In this part I wanted to find out which of 14 crystals of three elements has an effective electron mass of 0.36 mₑ, within 0.02 mₑ. I calculated the effective electron mass for one candidate at a time with r2SCAN in the unnamed code. Before these calculations, I had relaxed the crystal structures with PBE.

The following table shows the band gap of the candidates, as known from earlier calculations.

| candidate | band gap (eV) |
|---|---|
| Ga2CdSe4 (I-4) | 1.8 |
| ZnSnO3 (C2/m) | 2.1 |
| Ga3InO6 (Cm) | 2.3 |
| HfSeO5 (Pnma) | 3.3 |
| ScInO3 (P-3m1) | 1.1 |
| MgCd5O6 (P3m1) | 0.4 |
| Ga3As2P (Imm2) | 1.1 |
| KGaF4 (I-4m2) | 6.0 |
| GaPO4 (P3_121) | 5.1 |
| CaGe2O5 (P-1) | 3.0 |
| Sc7InN8 (C2/m) | 0.7 |
| ScGa2N3 (P6_3mc) | 2.5 |
| HfSiC2 (P3m1) | 1.4 |
| Mg4CdO5 (R-3m) | 2.9 |

I chose the next candidate based on earlier results for crystals of three elements, where a larger band gap usually comes with a larger effective electron mass.

My first calculation was for ScInO3, with a result of 0.46 mₑ. Since the result was above the target, I moved to a smaller band gap and tried MgCd5O6 (0.4 eV), which gave 0.11 mₑ. This was too low, so I chose a crystal with a larger band gap next: Sc7InN8, whose band gap is 0.7 eV. It gave 0.35 mₑ. That meets the target of 0.36 mₑ within the tolerance, so this is the crystal I wanted, found after three runs.